Among 15 crystals of space group R3m, one with a density of 5.21 g/cm³ is sought, within 0.20 g/cm³. The candidates are calculated one by one with PBE in VASP 6.6.1. For every candidate, the mean atomic mass is already available. The list follows.

| candidate | mean atomic mass (u) |
|---|---|
| B3As5 | 51 |
| CaB2 | 21 |
| SiC | 20 |
| Al2H | 18 |
| WF | 101 |
| Na2Ru | 49 |
| H3ClO | 11 |
| ZnS7 | 36 |
| B3Bi2Br | 88 |
| DyMgF | 69 |
| GeSnP6 | 47 |
| LiCl | 21 |
| MgBe3 | 13 |
| GaP | 50 |
| SnTe | 123 |

The choice of candidate relies on earlier results for crystals of space group R3m. In those results, the density is mostly higher where the mean atomic mass is higher.

The search starts with B3As5. The result is 2.27 g/cm³. This lies below the target. Next is WF, whose mean atomic mass is higher, at 101 u. Its result is 10.68 g/cm³. By a straight line through the last two results, the target lies near a mean atomic mass of 68 u. The next candidate is DyMgF, with 69 u. It gives 5.30 g/cm³. The search is complete after three runs. This crystal meets the target.